# Tuning the density of Zr3MoN4 (Cmmm) by strain along [010] under uniaxial stress

For Zr3MoN4 (Cmmm), which strain along [010] under uniaxial stress gives a density of 7.87 g/cm³, within 0.01 g/cm³? Each run is a PBEsol calculation in the unnamed plane-wave code. Runs can be made only at -0.75, 0, +0.75 and +1.5 %. Settings in between cannot be run.

First run: +0.75 %, giving 7.80 g/cm³. Because stretching a crystal usually lowers its density and the current value is too low, the next setting to try is -0.75 %. This yields 7.88 g/cm³. The tolerance is met. The search stops here. By interpolation, the value would be exactly 7.87 g/cm³ at about -0.563 %.